This exercise looks for a minimum optical phonon frequency of 133.90 cm⁻¹, within 2.00 cm⁻¹, among 9 crystals of the Cu3Au type. Candidates are run one after the other with PBEsol in CP2K.

Known values of the mean nearest-neighbour distance from earlier calculations are given for all candidates in the table below.

| candidate | mean nearest-neighbour distance (Å) |
|---|---|
| Pt3Sn | 2.8565 |
| YSn3 | 3.3360 |
| PtRu3 | 2.6900 |
| Ag3Sn | 2.9788 |
| ZnPt3 | 2.7430 |
| TiIr3 | 2.7102 |
| GaPt3 | 2.7564 |
| CuAu3 | 2.8091 |
| NbRh3 | 2.7283 |

Among crystals of the Cu3Au type, a larger mean nearest-neighbour distance has mostly gone with a lower minimum optical phonon frequency in earlier results. The search uses this to choose candidates.

We start with YSn3 and obtain a minimum optical phonon frequency of 77.32 cm⁻¹. We need a higher value and therefore a smaller mean nearest-neighbour distance. The next candidate, Pt3Sn (2.8565 Å), yields 91.47 cm⁻¹. Since the value is below the target, the next choice is PtRu3, whose mean nearest-neighbour distance is smaller at 2.6900 Å. The result is 134.34 cm⁻¹. This crystal meets the target of 133.90 cm⁻¹, and the search stops here.